Question: which of 11 crystals of space group Pna2_1 reaches a band gap of 3.54 eV, within 0.20 eV? I answer it one calculation at a time, with GLLB-SC in GPAW 26.7.0. Before computing the values, I relaxed the structures with PBE. The table gives the known mean atomic mass of every candidate.

```
candidate,mean atomic mass (u)
ScBN2,21
ScInN2,47
MgSiAs2,51
ZnSnN2,53
SiO2,20
MgSiSb2,74
MgSiP2,29
MgGeN2,31
ZnSiN2,30
ScGaN2,36
MgSiN2,20
```

I rely on a trend seen in earlier results for crystals of space group Pna2_1: a higher mean atomic mass usually means a smaller band gap. I start with MgSiN2. Its band gap comes out at 6.50 eV. That is above the target. Next is ScGaN2, with a higher mean atomic mass of 36 u. Result: 5.22 eV. A linear estimate gives a mean atomic mass of about 57 u. Among the remaining candidates, ZnSnN2 is closest with 53 u. It gives 0.73 eV. The last two results, joined by a straight line, point to a mean atomic mass of about 42 u. I pick ScInN2, at 47 u, and get 3.50 eV. That matches 3.54 eV, so the search ends here.